# Setting biaxial strain in the (001) plane to reach a chosen mean nearest-neighbour distance in SiGe2Sn (C2/m)

For SiGe2Sn (C2/m), the question is which biaxial strain in the (001) plane yields a mean nearest-neighbour distance of 2.467 Å, within 0.002 Å. The answer is sought through PBE calculations performed with VASP 6.6.1. Results can be obtained at -2, -1, 0, +1 and +2 %. Intermediate or additional settings are not available.

The run at -1 % returns 2.476 Å. At this stage the result is too high. It is known that stretching a crystal usually moves its atoms apart. The search therefore moves to -2 %, where the value is 2.466 Å. This lies within the tolerance, and the search ends here. Interpolation between the calculated points gives about -1.90 % for a value of exactly 2.467 Å.